Which of the crystals that contain tin has the wanted minimum direct gap

Question: which of 14 crystals that contain tin has a minimum direct gap of 1.599 eV, within 0.070 eV? The minimum direct gap is calculated with PBEsol in Elk, one candidate at a time. Before these calculations, each structure was relaxed with r2SCAN. The mean atomic mass of each candidate is already known:

```
candidate         structure  mean atomic mass (u)
CsSnBrCl2            P4/mmm                  80.5
ZnSnP2                P-4m2                  61.5
CdHgSnSe3              P3m1                 111.4
SnC             zinc blende                  65.4
HfSn3O8                Cmmm                  55.2
GeSnO4                 Cmmm                  42.6
Si2Sn                 I-4m2                  58.3
CsSnBr3    cubic perovskite                  98.3
K2SnCl6               Fm-3m                  45.5
SnO2                  Fd-3m                  50.2
SnS2                  Fd-3m                  60.9
SnO2                 rutile                  50.2
SnSiO4                 Cmmm                  35.1
SrSnO3     cubic perovskite                  50.9
```

The choice uses a trend from earlier results for crystals that contain tin: where the mean atomic mass is higher, the minimum direct gap is mostly smaller.

1. First candidate: CdHgSnSe3, with 0.563 eV.
2. The result is below the target. A lower mean atomic mass is needed, so CsSnBrCl2 (80.5 u) comes next and gives 0.442 eV.
3. CsSnBrCl2 does not follow the guide, as its result moved away from the target. So more than mean atomic mass matters, and the search continues. Since the value is too low, the next candidate has a lower mean atomic mass: K2SnCl6, with 45.5 u. Result: 2.381 eV.
4. Drawing a straight line through the last two results gives a mean atomic mass of about 59.6 u. The closest remaining crystal is SnS2, at 60.9 u, with 1.208 eV.
5. A straight line through the last two results puts the target at a mean atomic mass of about 55.8 u. Of those left, HfSn3O8 (55.2 u) is nearest and gives 1.045 eV.
6. Against the rule of thumb, the result for HfSn3O8 lies further from the target. Mean atomic mass alone does not decide the outcome, and the search goes on. To raise the result, the next crystal has a lower mean atomic mass: SnO2 (Fd-3m), 50.2 u, giving 1.602 eV.

This crystal meets the target 1.599 eV, and the search ends.